## The strain along [010] under uniaxial stress needed for a given volume per atom of FeCoNiPt (Pmmm)

Here I looked for the strain along [010] under uniaxial stress that gives FeCoNiPt (Pmmm) a volume per atom of 11.885 Å³, allowing a deviation of 0.004 Å³. All runs used PBEsol in VASP 6.6.1. Keep in mind that we can only run the calculations at -1.5, -0.75, 0, +0.75 and +1.5 %, so the answer has to be one of those settings.

A first run at −1.5 % gives 11.868 Å³. The current result is too low, and stretching a crystal usually gives it more volume. Putting those two together, the next setting to try was −0.75 %. It gave 11.888 Å³.

That is within the tolerance, so the search stops here. Exactly 11.885 Å³ would lie at about −0.863 %, judging by interpolation between the runs.